## The electron affinity of films with (010) faces: finding a suitable crystal

Our task is to find, among 10 films with (010) faces, a crystal whose electron affinity equals 1.334 eV within 0.100 eV. Calculations with PBEsol in VASP 6.6.1 are carried out for one candidate at a time. We begin from the values of band gap found in earlier calculations, which are given for each candidate in the table.

| candidate | crystal structure | film | band gap (eV) |
|---|---|---|---|
| CaAl2O4(010) | P2_1/m | 9.4 Å | 4.1 |
| AlGaIn2As3P(010) | Cm | 8.2 Å | 1.1 |
| In2Ag3BiO6(010) | C2/m | 15.3 Å | 1.5 |
| HfTiSe4(010) | Pc | 6.5 Å | 1.0 |
| AlIn4As2P3(010) | Cm | 6.2 Å | 0.5 |
| HfWN2O2(010) | Pc | 15.1 Å | 1.6 |
| In2IBr(010) | Amm2 | 9.3 Å | 1.3 |
| LaLuY2O6(010) | Cm | 3.6 Å | 2.7 |
| CsGaSe3(010) | P2_1/c | 12.8 Å | 1.8 |
| ZnHg2Te2S(010) | Imm2 | 8.8 Å | 0.5 |

For films with (010) faces, earlier results indicate that the electron affinity is mostly smaller where the band gap is larger. The choice of candidate is guided accordingly.

We begin with In2IBr(010), for which the calculation gives 3.658 eV. Too high a value calls for a larger band gap. The next candidate is LaLuY2O6(010), at 2.7 eV, and it yields 1.880 eV. As the result is too high, we proceed to CaAl2O4(010), whose band gap of 4.1 eV is larger. The calculation gives 1.404 eV. The value is within the tolerance of the target, and this crystal is the one sought.